For Al3Cu3Ir2 (P-6m2), the question is which pressure gives a lattice parameter a of 4.1978 Å, to within 0.0030 Å. It is answered with PBE calculations in VASP 6.6.1. No settings other than 0, 2, 4 and 6 GPa are available for calculation.

A first run at 2 GPa yields 4.2042 Å. So far the value is too high. It is known that pressure usually shortens the lattice parameters. Accordingly, 6 GPa is tried next and gives 4.1732 Å.

The target lies between the results at 2 GPa and 6 GPa, so the next run is at 4 GPa, between them. It gives 4.1883 Å. The target of 4.1978 Å sits between the results for 2 GPa and 4 GPa, two neighbouring settings, and neither is close enough. 2 GPa gives the nearer value, 4.2042 Å. A linear fit between the two suggests about 2.8 GPa.